The band gap of CsCN (Amm2) depends on the thickness of a film with (010) faces. We seek the setting that gives 4.84 eV, within 0.01 eV, using calculations with r2SCAN in the unnamed code. The admissible settings for a run are 8.6, 11.5, 14.4 and 17.2 Å. No other values can be treated.

We begin at 8.6 Å, which yields 5.01 eV. The first run was made at the extreme setting, and the value obtained is too high. Only settings on one side remain, so 11.5 Å is taken next. It gives 4.93 eV. The change was in the right sense but too small. The next run is therefore made further on, at 14.4 Å, and gives 4.83 eV. This value is close enough to 4.84 eV, and the search is complete after three runs.